Calculations with r2SCAN+rVV10 in VASP are performed on one candidate at a time to find which of 13 crystals that contain magnesium has a minimum direct gap of 1.68 eV, within 0.06 eV. Prior to these calculations, the structures were relaxed with rev-vdW-DF2. The following table gives the mean atomic mass of every candidate, which is known in advance.

| candidate | structure | mean atomic mass (u) |
|---|---|---|
| Mg2CdPbO4 | P4mm | 54.0 |
| MgIn2Se4 | R-3m | 81.4 |
| MgGeSn2O4 | Cm | 49.8 |
| Mg3GeO4 | Cm | 26.2 |
| MgSnO2 | P4mm | 43.8 |
| MgZnO2 | P4mm | 30.4 |
| MgGe2SnO4 | I4mm | 44.0 |
| MgAl2H8 | P-3m1 | 7.8 |
| MgGe2SnO4 | Cm | 44.0 |
| MgZnSn2O4 | P4mm | 48.9 |
| Mg3GeO4 | C2/m | 26.2 |
| MgGeO2 | P4mm | 32.2 |
| MgCdSn2O4 | Pm | 54.8 |

In earlier results for crystals that contain magnesium, crystals with a higher mean atomic mass were mostly found to have a smaller minimum direct gap, and this was taken into account in choosing the next candidate.

The first crystal examined is Mg3GeO4 (Cm), and its minimum direct gap is 2.93 eV. The value is too high, and MgGe2SnO4 (I4mm), having a higher mean atomic mass of 44.0 u, is therefore examined. It gives 1.65 eV. The target of 1.68 eV is reached within the tolerance, and the search was completed after two runs with this crystal.